How the shortest interatomic distance of Ge2Sb2Te5 (P-3m1) responds to biaxial strain in the plane normal to [001]

At which biaxial strain in the plane normal to [001] does Ge2Sb2Te5 (P-3m1) have a shortest interatomic distance of 2.948 Å, to within 0.002 Å? We address this with PBEsol calculations in the unnamed code. Only the settings -1.81, -1.51, -0.89, 0 and +2.15 % were available for the runs.

We begin at -1.51 %. The result is 2.929 Å. The result so far is too low. It is known that stretching a crystal usually moves its atoms apart. The next run therefore uses -0.89 %. It gives 2.937 Å. Fitting a straight line to the last two runs points to about -0.04 %. We take 0 % as the nearest option. The result is 2.948 Å. This is close enough to the target value of 2.948 Å. The search therefore ends.